### Search over pressure for a target mean nearest-neighbour distance in Hg3S2Cl2 (I2_13)

We have been determining, by calculation with PBE in the unnamed code, which pressure gives Hg3S2Cl2 (I2_13) a mean nearest-neighbour distance of 2.5833 Å to within 0.0020 Å. Only the settings 0, 1, 2 and 4 GPa were available for runs, and no values between them have been computed.

At 2 GPa, the first calculation returned 2.5551 Å. The value obtained so far was too low, and since pressure usually brings the atoms closer together, the search moved to 0 GPa, which gave 2.5834 Å.

The result matches the target of 2.5833 Å within the tolerance, and with two runs made the search was finished. The runs suggest, by interpolation, that the precise value of 2.5833 Å would be obtained at around 0.01 GPa.